Which of the crystals of four elements has the wanted minimum direct gap

This entry searches 11 crystals of four elements for one whose minimum direct gap is 2.79 eV to within 0.10 eV. Candidates are calculated one after another with r2SCAN+D3(BJ), using VASP. The geometries are taken from an earlier relaxation carried out with r2SCAN.

What is known beforehand is the mean atomic mass of each candidate, as given below.

| candidate | mean atomic mass (u) |
|---|---|
| Hg2Ge2N3Cl3 (R3) | 69.48 |
| ZnBeTeS (R3m) | 58.51 |
| AlGaIn4N6 (Cm) | 53.34 |
| Al4Ga2AsP5 (Cm) | 39.76 |
| AlInSbP (R3m) | 73.63 |
| CdCu2GeSe4 (I-42m) | 78.50 |
| Na2La2Si3O10 (I4/mmm) | 33.41 |
| Mg2Cd2Te3S (Pmm2) | 86.04 |
| MgAlInO4 (Imma) | 32.87 |
| Mg2GeSnO6 (Cc) | 33.59 |
| Cs2CdPbBr6 (P4/mmm) | 106.49 |

The choice is guided by earlier results for crystals of four elements, in which the minimum direct gap mostly falls as the mean atomic mass rises.

1. The calculation for AlGaIn4N6, the first candidate, yields a minimum direct gap of 1.01 eV.
2. The value is too low, which points to a lower mean atomic mass. The next choice, MgAlInO4 at 32.87 u, yields 3.38 eV.
3. A linear estimate through the previous two points places the target at a mean atomic mass near 37.97 u. Of the untried candidates, Al4Ga2AsP5 with 39.76 u lies closest and comes out at 1.98 eV.
4. The last two results, taken on a straight line, point to a mean atomic mass of about 35.77 u, so Mg2GeSnO6 is chosen, whose mean atomic mass of 33.59 u is closest among those left. It gives 2.86 eV.

This result lies within the tolerance, and the crystal is the one sought.